Screening crystals of space group Fm-3m by formation energy: a guide for beginners

The task is to pick out, from 10 crystals of space group Fm-3m, one that has a formation energy of −1.8341 eV/atom within 0.1000 eV/atom. We calculate the formation energy for a single candidate at a time with PW91, run in VASP.

To guide the search, we use the mean atomic mass, which is already known for every candidate and is listed in the following table.

```json
[
  {"candidate": "Zr3Sn", "mean atomic mass (u)": 98},
  {"candidate": "TiCd2SiO6", "mean atomic mass (u)": 40},
  {"candidate": "Ba2ZrHfO6", "mean atomic mass (u)": 64},
  {"candidate": "Ti3Sn", "mean atomic mass (u)": 66},
  {"candidate": "TaTlPb2O6", "mean atomic mass (u)": 90},
  {"candidate": "SrSn2PbO6", "mean atomic mass (u)": 63},
  {"candidate": "Hf3Sn", "mean atomic mass (u)": 164},
  {"candidate": "Ba2TiSiO6", "mean atomic mass (u)": 45},
  {"candidate": "YAg2AuCl6", "mean atomic mass (u)": 71},
  {"candidate": "Ca2TiSiO6", "mean atomic mass (u)": 25}
]
```

A helpful pattern comes from earlier results for crystals of space group Fm-3m: when the mean atomic mass is higher, the formation energy is mostly higher too. We use this to decide where to look.

The first candidate is Ba2TiSiO6, and the calculation gives a formation energy of −2.9518 eV/atom. That falls short of the target, so we move to a higher mean atomic mass and calculate YAg2AuCl6 (71 u). The result is −0.7931 eV/atom. A linear estimate from the last two results gives a mean atomic mass of about 58 u. The closest remaining candidate is SrSn2PbO6, at 63 u. The result is −1.8706 eV/atom. This crystal therefore meets the target of −1.8341 eV/atom within the tolerance, and the search stops after three runs.